### A hunt through films with (001) faces that contain antimony for a given surface energy

The task: find, among 8 films with (001) faces that contain antimony, a crystal whose surface energy comes within 0.04 J/m² of 0.51 J/m². SevenNet computes one candidate after the other with SevenNet-0.

From earlier calculations, the mean nearest-neighbour distance of each candidate is known. The values are as follows.

```
candidate       crystal structure    film  mean nearest-neighbour distance (Å)
PdSb2(001)                   Pa-3  13.1 Å                               2.6713
Ni3Sn2Sb2(001)               C2/m  10.4 Å                               2.5535
LaSbTe(001)                P4/nmm   9.4 Å                               3.2556
Mn2AlSb(001)                 P2_1   4.9 Å                               2.5170
NaSb(001)                  P2_1/c   5.5 Å                               3.0332
ZnSb2O6(001)             P4_2/mnm  18.7 Å                               1.9917
YSb(001)                rock salt  12.2 Å                               3.0568
TaSb2(001)                   C2/m  14.3 Å                               2.8511
```

Earlier data on films with (001) faces that contain antimony suggest that the mean nearest-neighbour distance and the surface energy move apart: a larger mean nearest-neighbour distance mostly comes with a lower surface energy. The choice of candidates follows this.

LaSbTe(001) goes first, with a surface energy of 0.24 J/m². That is too low, so we pick a crystal with a smaller mean nearest-neighbour distance: YSb(001), with 3.0568 Å. It gives 0.53 J/m². With that, the search finds its crystal and ends.